**Finding the strain along [001] under uniaxial stress that gives Nb2O5 (C2/m) a target maximum zone-centre phonon frequency without LO shift**

Goal of this workflow: a maximum zone-centre phonon frequency without LO shift of 829.79 cm⁻¹ (within 0.60 cm⁻¹) for Nb2O5 (C2/m), reached by adjusting the strain along [001] under uniaxial stress. Each run is an HSE06 calculation in the unnamed code. The settings available for a run are -3, -2, -1 and 0 %, and nothing in between.

To begin, we calculate at -2 %. The result is 833.07 cm⁻¹. We are above the target, but one run does not give us a slope. At 0 %, the next run gives 842.73 cm⁻¹. Drawing a straight line through the last two points puts the target near -2.7 %. We run at -3 %, the closest setting we can use, and get 829.76 cm⁻¹. The result falls within the tolerance, which completes the search.

All runs are summarised in the following table, kept in the order in which they ran.

| strain (%) | max. phonon at Γ, no LO shift (cm⁻¹) |
|---|---|
| -2 | 833.07 |
| 0 | 842.73 |
| -3 | 829.76 |